**Finding the biaxial strain in the (001) plane at which Ga2O3 (C2/m) reaches a given mean nearest-neighbour distance**

The problem is to find the biaxial strain in the (001) plane at which the mean nearest-neighbour distance of Ga2O3 (C2/m) reaches 1.865 Å, within 0.001 Å. Calculations with PET-OMAD-S+D3(BJ) in UPET are used to answer it. The search is restricted to the settings at which runs can be performed, namely -2, -1, 0, +1 and +2 %.

At 0 %, the initial run gives 1.860 Å. As the value found so far is too low and stretching a crystal usually moves its atoms apart, the search continues with +1 %. The result at this setting is 1.865 Å. This lies within the tolerance of the target, and the search ends here after two runs.